## Reaching a chosen transverse strain in Bi2Te3 (R-3m) by adjusting strain along [11-20] under uniaxial stress

The question here concerns Bi2Te3 (R-3m): what strain along [11-20] under uniaxial stress brings its transverse strain to 1.0 %, give or take 0.1 %? Calculations with rVV10, carried out in the unnamed code, provide the answer. The calculations, however, can only be carried out at -3, -1.5, +1.5 and +3 %, and at no other settings.

The first run, at +1.5 %, gives -0.5 %. The result up to this point is too low. It is known that a crystal that is stretched in one direction usually shrinks across it, so the setting has to be shifted accordingly, and with -1.5 % the calculation gives 0.5 %. A straight line through the last two runs reaches the target at about -3.0 %. The nearest available setting is -3 %, and there the result is 1.0 %. The result is close enough to the target value of 1.0 % to fall within the tolerance, and the search is complete after three runs.

The following table brings together all of these runs and keeps them in the order in which they were made.

| strain (%) | transverse strain (%) |
|---|---|
| 1.5 | -0.5 |
| -1.5 | 0.5 |
| -3 | 1.0 |